# Selection of a crystal by band gap from crystals of space group P-4m2

Among 15 crystals of space group P-4m2, the search looks for a band gap of 4.23 eV, allowing 0.20 eV. Each candidate is calculated separately with r2SCAN in GPAW 26.7.0. The table lists the formation energy of every candidate, taken from earlier calculations.

```
candidate	formation energy (eV/atom)
Mo8N5	-0.315
ZrTiS4	-1.361
W7Mo	0.102
In3AgSb2Se2	-0.355
ZnCdSe2	-0.789
Si3GeO8	-2.561
Hf4Ti2SiGeO16	-3.262
GaInBiAs	-0.177
B2SbAs	0.158
Si3SnO8	-2.486
Al2SbAs	-0.420
Ga4As3P	-0.465
Pt2NCl	0.255
BaSr3Ca2Mo2O12	-2.871
Hf8N5	-1.482
```

Earlier results for crystals of space group P-4m2 show that those with a higher formation energy mostly have a smaller band gap. This guides the choice of candidates.

1. For Ga4As3P, the first candidate, the band gap is 1.25 eV.
2. Too low. A crystal with a lower formation energy is chosen, Si3GeO8 (-2.561 eV/atom), and gives 5.57 eV.
3. The result exceeds the target. Next comes Hf8N5, whose formation energy is higher at -1.482 eV/atom. Result: 0.00 eV.
4. Linear estimate from the last two results: a formation energy of about -2.301 eV/atom. The closest remaining candidate is Si3SnO8, at -2.486 eV/atom. Result: 4.34 eV.

The crystal meets the criterion, so no further candidate is needed. Total: four runs.